### Adjusting the biaxial strain in the (001) plane to set the strain normal to the plane of Sc7InN8 (P2/m)

For Sc7InN8 (P2/m), we searched for the biaxial strain in the (001) plane yielding a strain normal to the plane of 0.72 % within 0.10 %, with each run calculated at the PET-OMat-S+D3(BJ) level in UPET 0.3.1. Runs can be carried out only at -3, -1.5, +1.5 and +3 %, with no intermediate settings.

At +3 %, the initial run returns −1.42 %. With the current value too low, the choice of the next setting follows from the fact that a crystal that is stretched in a plane usually gets thinner across it. Accordingly, +1.5 % is calculated next and yields −0.72 %.

A straight line through the last two runs reaches the target at about −1.6 %. The nearest available setting is −1.5 %, which gives 0.75 %. With this result inside the tolerance, the search stops, having taken three runs in total.

For completeness, every run discussed in this section is collected in the following table in chronological order.

\begin{tabular}{lr}
\hline
strain (\%) & normal strain (\%) \\
\hline
3 & -1.42 \\
1.5 & -0.72 \\
-1.5 & 0.75 \\
\hline
\end{tabular}